In this exercise we look for the strain along [001] under uniaxial stress at which Cs2ZrBr2F4 (P4/mmm) has a volume per atom of 27.87 Å³, within 0.04 Å³. The calculations are done with PBE in VASP 6.6.1. Only the settings -1, 0, +1 and +2 % are open to calculation, so the search proceeds over this list alone.

We begin at 0 % and obtain 27.78 Å³. At this stage the value is too low. It is known that stretching a crystal usually gives it more volume, and so the setting +2 % should bring the value closer to the target. The run gives 28.25 Å³. The results at 0 % and +2 % bracket the target, so we choose +1 % between them. This gives 27.99 Å³. The search therefore ends without a setting that satisfies the tolerance. Between the neighbouring settings 0 % and +1 % the result passes through the target of 27.87 Å³, but neither run lands close enough to it. The best we can offer is 0 %, with 27.78 Å³. Interpolating linearly between the two results, we would expect to reach the target at about +0.4 %.